**Finding the strain along [111] under uniaxial stress at which HfNF (half-Heusler) reaches a target maximum zone-centre phonon frequency without LO shift**

For HfNF (half-Heusler), where does the maximum zone-centre phonon frequency without LO shift hit 561.5 cm⁻¹, to within 1.0 cm⁻¹, as we vary the strain along [111] under uniaxial stress? We find out with PBEsol in the unnamed code. What we have to work with is a fixed set of settings, namely -3.6, -2.4, -1.2 and 0 %.

The first run is at 0 %, and it comes out at 539.6 cm⁻¹. An extreme setting was tried first, and its value is too low. The search therefore moves to the remaining side, starting with -1.2 %, which yields 546.6 cm⁻¹.

A straight line through the last two runs reaches the target at about -3.8 %. The nearest setting we can use is -3.6 %, and it gives 562.1 cm⁻¹. That is within the tolerance of the target, so the search stops here.